I looked for the biaxial strain in the (010) plane at which the in-plane stress of ZrTi9Ge6 (Amm2) hits -2.0 GPa (tolerance 0.4 GPa), using PBE in CP2K. Runs are only available at -1.6, -0.8, +0.8 and +1.6 %.

Starting at +1.6 %: 3.6 GPa.

Since more stretching needs more tensile stress and the value so far is too high, -0.8 % is the next setting to try. It gives -2.1 GPa.

That meets the target of -2.0 GPa within the tolerance, so no further runs are needed.

Interpolated, the exact value -2.0 GPa falls at about -0.758 %.